### The mean nearest-neighbour distance of TiNbRu2 (P4/mmm) as a function of strain along [110] under uniaxial stress: locating a target value

Using PBEsol in GPAW, we search for the strain along [110] under uniaxial stress at which the mean nearest-neighbour distance of TiNbRu2 (P4/mmm) equals 2.624 Å, give or take 0.002 Å. Calculations are available only at -2.25, -1.5, -0.75 and 0 %, so the answer has to be one of these settings.

Starting at 0 %, we find 2.652 Å. −1.5 % is the next choice: the value is too high, and stretching a crystal usually moves its atoms apart. It yields 2.631 Å. The linear estimate from the last two runs is about −2.00 %. The nearest setting we can use is −2.25 %, giving 2.620 Å. No available setting meets the tolerance. The neighbouring settings −2.25 % and −1.5 % bracket 2.624 Å, yet both miss it. −2.25 % comes closest, with 2.620 Å, and linear interpolation puts the target at roughly −1.98 %.

Here, in the order they were made, are all the runs discussed above.

| strain (%) | mean nearest-neighbour distance (Å) |
|---|---|
| 0 | 2.652 |
| −1.5 | 2.631 |
| −2.25 | 2.620 |